This search aims to find the strain along [001] under uniaxial stress at which Cs2LiYCl6 (Fm-3m) attains a volume per atom of 29.839 Å³, to within 0.002 Å³, using PET-OMat-S calculations in UPET. Only the settings -2.4, -1.6, -0.8 and 0 % were available for the calculations, and any answer must be drawn from them.

Starting at 0 %, the calculation returns 29.923 Å³. The value so far was too high. Because stretching a crystal usually gives it more volume, the next run used -0.8 %, which gave 29.877 Å³.

Drawing a straight line through the last two results places the target near -1.46 %. The run at -1.6 %, the nearest possible setting, gives 29.840 Å³. The value is therefore acceptable, and the search concludes after three runs in total.